One of 14 crystals of four elements is wanted whose maximum zone-centre phonon frequency without LO shift is 564 cm⁻¹ within 9 cm⁻¹. The maximum zone-centre phonon frequency without LO shift comes from GFN1-xTB runs in tblite 0.8.0, one crystal per run.

The candidates and their mean nearest-neighbour distances, as obtained in earlier calculations:

```
candidate            mean nearest-neighbour distance (Å)
Al3Ga4BiAs6 (I-4m2)                                2.517
Al3Ga3AsP5 (Pmm2)                                  2.405
Al2Ga4SbAs5 (Pm)                                   2.465
Al2GaAsP2 (Cm)                                     2.397
Al3Ga2As4P (Imm2)                                  2.421
AlB6As3N4 (Cm)                                     1.752
Ti2NbMoS8 (C2/m)                                   2.373
Al2Ga4As5N (P3m1)                                  2.347
Al4As2PN (R3m)                                     2.237
Al2Ga6As7P (P3m1)                                  2.455
In5SbAs2P2 (I-4m2)                                 2.624
Al3Ga3SbAs5 (Cm)                                   2.447
Ga3In2AsP4 (Imm2)                                  2.473
W2Mo2TeS7 (P3m1)                                   2.455
```

The mean nearest-neighbour distance serves as a guide here, since earlier results for crystals of four elements show that a larger mean nearest-neighbour distance mostly comes with a lower maximum zone-centre phonon frequency without LO shift.

We start with Al2Ga4SbAs5 and obtain 352 cm⁻¹. The result is below the target. We move to a smaller mean nearest-neighbour distance and take Al4As2PN (2.237 Å), which gives 567 cm⁻¹. This crystal matches the target value 564 cm⁻¹, so the search stops after two runs.